**Adjustment of pressure to set the volume per atom of Pb5Te4S (I4/mmm)**

The volume per atom of Pb5Te4S (I4/mmm) was to be brought to 33.99 Å³, within 0.08 Å³, by choice of the pressure. The runs used PBE in CP2K. Only the settings 0, 0.5, 1, 1.5 and 2 GPa were available for the runs.

At 0 GPa, the first run gave 34.19 Å³. The next setting, 0.5 GPa, was chosen on the side indicated by the fact that pressure lowers the volume per atom, as the value so far was too high. It gave 33.78 Å³. The search ended without a match. The settings 0 GPa and 0.5 GPa are neighbours, and their results bracketed 33.99 Å³, yet both fell outside the tolerance. The nearest was 0 GPa, at 34.19 Å³. Linear interpolation between them placed the target at about 0.24 GPa.